The task is to find, among 11 crystals that contain tin, one with a volume per atom within 0.4 Å³ of 14.8 Å³. Each candidate requires a separate PBE calculation in VASP. The mean atomic mass of each candidate is already known and is listed below.

```
candidate,mean atomic mass (u)
SrSnSe2 (Fd-3m),91.1
Zn2SnO3 (Imm2),49.6
BaSr2TiSn2O9 (P-3m1),49.5
GeSnBi2O7 (Imma),65.6
Cu2AuSn (F-43m),110.7
EuSnSbN (P3m1),101.6
SrZrHfSnO6 (R3m),57.2
AlSn (R-3m),72.8
CuAg2Sn (Pm),99.5
Pd4SiSn3 (R3),101.2
Mn3Pd5Sn2 (R-3m),93.4
```

For crystals that contain tin, earlier results indicate that the volume per atom is mostly larger where the mean atomic mass is higher. The search uses this as a guide.

Run 1: AlSn, 23.1 Å³. Too high. Next: BaSr2TiSn2O9, with a lower mean atomic mass (49.5 u). Result: 13.6 Å³. A linear estimate gives about 52.4 u for the mean atomic mass required. Among the candidates not yet calculated, Zn2SnO3 is closest at 49.6 u. Its result is 14.5 Å³. This is the crystal sought. The search is complete after three runs.